### Tuning the density of BaSnO3 (cubic perovskite) by varying the biaxial strain in the (001) plane

The question was at which biaxial strain in the (001) plane BaSnO3 (cubic perovskite) would have a density of 7.54 g/cm³, to within 0.01 g/cm³. Calculations with PET-MAD-S 1.6+D3(BJ) in UPET were used to answer it. Because runs were possible at -3, -2, -1 and 0 % only, the search was restricted to this set of settings.

The search began at 0 %, with a result of 7.23 g/cm³.

At this point the value was too low. From physics, stretching a crystal usually lowers its density. Following this, -1 % was run next and gave 7.33 g/cm³.

A straight line through the last two runs reached the target at about -3.1 %. The nearest available setting was -3 %, which gave 7.53 g/cm³.

Since this lay within the tolerance, no further runs were needed, and three runs had been made in total.